In this example, the question is at which pressure the density of La2Y2Si3 (P-6m2) reaches 4.40 g/cm³, within 0.02 g/cm³. To answer it, we run calculations with PBE in VASP. Before you choose, check which settings are available. The calculations exist only for 0, 1.5, 3 and 4.5 GPa.

Our first try is at 0 GPa, and it gives 4.06 g/cm³. So far the value is too low. Since pressure raises the density, the next setting should lie on the side this points to, so we try 1.5 GPa. It gives 4.18 g/cm³. A straight line through the last two runs reaches the target at about 4.3 GPa. The nearest available setting is 4.5 GPa, which gives 4.40 g/cm³. Since this lies within the tolerance, no further runs are needed.